## Finding the biaxial strain in the (001) plane that gives Al2GaN3 (Cm) the wanted strain normal to the plane

Here the target is a strain normal to the plane of 0.7 % for Al2GaN3 (Cm), within 0.1 %, and the quantity we vary is the biaxial strain in the (001) plane. Calculations are done with MACE-MPA-0 in MACE 0.3.16. Keep in mind that calculations are available only at -1, -0.5, +0.5 and +1 %, so the answer has to be one of these settings.

The calculation at +0.5 % comes out at -0.4 %.

So far the result is too low. Recall that a crystal that is stretched in a plane usually gets thinner across it. Following that, we try -1 % next and obtain 0.7 %.

That is close enough to the target of 0.7 %, and the search ends after two runs.